Calculations with PW91 in VASP 6.6.1 were used to find the biaxial strain in the (001) plane that brings the density of states near the Fermi level of ZrNbF6 (Fm-3m) to 1.110 states/eV per atom within 0.010 states/eV per atom. Prior to these calculations, the crystal structures were relaxed with PBEsol. Within this data set, the setting takes the values -3, -1.5, 0, +1.5 and +3 % only.

The initial calculation at 0 % yields 1.002 states/eV per atom. As the value is below the target and its dependence on the setting is not yet known, a further run was made at +1.5 %, yielding 1.054 states/eV per atom.

A straight line through the last two runs reaches the target at about +3.1 %. The nearest available setting is +3 %, which gives 1.107 states/eV per atom. This value lies within the tolerance of the target, and the search stops here.

The following table lists all runs in chronological order.

\begin{tabular}{lr}
\hline
strain (\%) & DOS within 0.2 eV of the Fermi level (states/eV per atom) \\
\hline
0 & 1.002 \\
1.5 & 1.054 \\
3 & 1.107 \\
\hline
\end{tabular}